This study addressed the pressure required for a density of 8.49 g/cm³ in LiTaO3 (R3c), within 0.05 g/cm³. The density was calculated with r2SCAN using the unnamed plane-wave code. Only the settings 0, 0.9, 4.5 and 22.5 GPa were available for the calculations.

A first calculation was performed at 4.5 GPa and yielded 7.69 g/cm³. It is known that pressure raises the density. As the current value was too low, 22.5 GPa was tried next and yielded 8.48 g/cm³. The result was accordingly accepted as matching the target of 8.49 g/cm³, and the search was stopped.